We search for the biaxial strain in the (100) plane that brings the volume per atom of Al5GaSb2As4 (P1) to 25.31 Å³. The tolerance is 0.07 Å³. All runs use PBE in VASP 6.6.1. The runs are limited to -2, -1, 0, +1 and +2 %.

The first run, at 0 %, gives 25.65 Å³. So far the result is too high. Since stretching a crystal usually gives it more volume, the next run uses -2 %. The result is 24.95 Å³.

A straight line through the last two runs reaches the target at about -1.0 %. The nearest available setting is -1 %. It gives 25.29 Å³. The result lies within the tolerance. No further runs are needed.